Screening films that contain nitrogen for a given ionisation energy

We searched 13 films that contain nitrogen for one with an ionisation energy of 6.603 eV, to within 0.080 eV. Candidates were calculated one after the other with PBEsol in the unnamed plane-wave code. Earlier calculations give the band gap of every candidate. These values are collected in the table below.

```
candidate	crystal structure	film	band gap (eV)
YSc4InN6(110)	–	9 Å, In at the surface	0.412
Sc3AlN4(010)	C2/m	4.6 Å	0.353
AlN(110)	zinc blende	13.9 Å	2.657
Sc4InN5(110)	C2/m	12.1 Å	0.923
In5P3N2(11-20)	R3m	5.8 Å	0.518
Ga3AlN4(010)	Cm	4.7 Å	1.471
YScInN3(11-20)	P3m1	10.0 Å	0.988
Al2GaIn3N6(010)	Cm	14.9 Å	0.742
AlGa4N5(10-10)	–	14 Å, Al at the surface	1.741
HfNF(110)	half-Heusler	16.3 Å	3.203
Hf2CN4(11-20)	P-3m1	5.3 Å	1.538
Si2N2O(010)	Cmc2_1	11.0 Å	3.139
MgGeN2(11-20)	P3m1	9.6 Å	0.836
```

Earlier results for films that contain nitrogen show that those with a larger band gap mostly have a higher ionisation energy. We use this to guide the choice of candidates.

The search begins with AlGa4N5(10-10). Its ionisation energy is 5.500 eV. This is too low, so the next candidate should have a larger band gap. We chose Si2N2O(010), with a band gap of 3.139 eV, which gives 6.616 eV. That matches the target of 6.603 eV, so this is the crystal sought, found after two runs.